Finding the biaxial strain in the (0001) plane at which Hf2SnTeS5 (P3m1) reaches a target volume per atom

The task is to find the biaxial strain in the (0001) plane at which Hf2SnTeS5 (P3m1) has a volume per atom of 24.310 Å³, to within 0.100 Å³. Each run uses rev-vdW-DF2 in VASP. Runs can only be done at 0, +1.5, +3 and +4.5 %. Nothing in between is available.

We start at +4.5 % and obtain 25.022 Å³. The value so far is too high. Since stretching a crystal usually gives it more volume, the next run moves to +1.5 %, which gives 24.039 Å³. The linear estimate from the last two runs puts the target near +2.3 %. We run at +3 %, the closest setting, and obtain 24.539 Å³. Between the neighbouring settings +1.5 % and +3 % the result passes 24.310 Å³, yet neither lands within the tolerance. +3 % is nearer, at 24.539 Å³. By straight-line interpolation, the target would be reached at about +2.3 %.